Target: a mean nearest-neighbour distance of 2.198 Å for ZrO2 (fluorite), within 0.001 Å. The pressure is varied. Runs use PBE in GPAW. Runs are available only at 0, 2, 4 and 6 GPa.

The search starts at 0 GPa. The result is 2.209 Å. So far the value is too high. The search moves to 2 GPa because pressure usually brings the atoms closer together. Result: 2.203 Å. A straight line through the last two runs reaches the target at about 3.7 GPa. The nearest setting available is 4 GPa. It gives 2.197 Å. This is within the tolerance. The search ends.